Matching a target Debye temperature among crystals of space group R3

Here we search 13 crystals of space group R3 for a Debye temperature of 222.6 K, to within 8.0 K. Each candidate is calculated in turn with PET-OMat-S, using UPET.

Each candidate's mean atomic mass is already available. Here they are.

| candidate | mean atomic mass (u) |
|---|---|
| TiIn3O6 | 48.8 |
| Co3IrSi3Ge | 65.7 |
| NaFeSb2O6 | 41.8 |
| VIn3O6 | 49.1 |
| NaLiNb2O6 | 31.2 |
| MgTi2CoO6 | 27.5 |
| Ti2MnPbO6 | 45.4 |
| Zr3Nb3SnSb | 99.1 |
| Mn3SO6 | 29.3 |
| NbCr2AlS6 | 41.6 |
| Hf3Si3N8 | 52.3 |
| Al5Cu5Ru2 | 54.6 |
| ScAl2BiO6 | 40.4 |

In earlier results for crystals of space group R3, a lower Debye temperature mostly came with a higher mean atomic mass, so the mean atomic mass serves as a guide.

We start with Al5Cu5Ru2. Its Debye temperature comes out at 356.9 K. That is too high, so a crystal with a higher mean atomic mass is next: Co3IrSi3Ge, whose mean atomic mass is 65.7 u. It gives 442.0 K. Contrary to the rule of thumb, Co3IrSi3Ge moved the result away from the target. Other factors besides mean atomic mass are at work, so the search continues. Being above the target, this calls for a higher mean atomic mass. Zr3Nb3SnSb, at 99.1 u, gives 225.1 K. This crystal fits the target, and the search ends here.